Objective: find the share of Te replaced by Se at which the lattice parameter c of Cd4HgTe5 (Imm2) reaches 6.2994 Å within 0.0200 Å. Each run is a Stillinger-Weber calculation in LAMMPS. Runs are available only at the following settings: 0, 40, 60, 80 and 100 %.

The first run is made at 40 % and gives 6.3312 Å. Result too high. To establish the direction, the next run is at 0 %: 6.4741 Å. The last step went in the wrong direction. The next run is at 80 %, on the other side, and gives 6.1521 Å. The target is bracketed by 40 % and 80 %. Run at 60 %, in between: 6.2470 Å. Since the target of 6.2994 Å lies between the results for the adjacent settings 40 % and 60 %, and neither is within the tolerance, the search stops here. Best result: 40 %, with 6.3312 Å. The straight line joining both results crosses the target at roughly 48 %.